Screening crystals that contain cadmium for a given minimum direct gap

Sought: a crystal among 9 crystals that contain cadmium with a minimum direct gap of 1.379 eV, to within 0.070 eV. Calculations use r2SCAN in VASP, one candidate after another. The following values of volume per atom for the candidates come from earlier calculations.

```
candidate	structure	volume per atom (Å³)
Zn2CdHg3Te6	Cm	33.013
Zn5CdS6	P3m1	20.458
Cd6TeSeS4	P3m1	27.526
MgZn2CdS4	P3m1	21.724
Cd3SeS2	Cm	26.583
Cd4Te2SeS	Pmm2	31.008
ZnBe5Cd3Hg3S12	P31m	20.124
Cd5PbS6	Cm	26.888
BeCd3TeSe3	P3m1	27.342
```

The choice rests on earlier results for crystals that contain cadmium, in which a larger volume per atom mostly comes with a smaller minimum direct gap.

1. The first calculation, for Cd4Te2SeS, gives 0.912 eV.
2. That lies below the target. Choosing a smaller volume per atom leads to Cd6TeSeS4, at 27.526 Å³, which gives 0.304 eV.
3. Cd6TeSeS4 goes the wrong way, which shows that volume per atom is not all that matters. The search continues from here. Since the value is too low, Zn5CdS6 follows, with its smaller volume per atom of 20.458 Å³. The result is 2.133 eV.
4. Too high, so the search moves to a larger volume per atom. Cd3SeS2, at 26.583 Å³, gives 1.344 eV.

This crystal meets the target within the tolerance, which ends the search.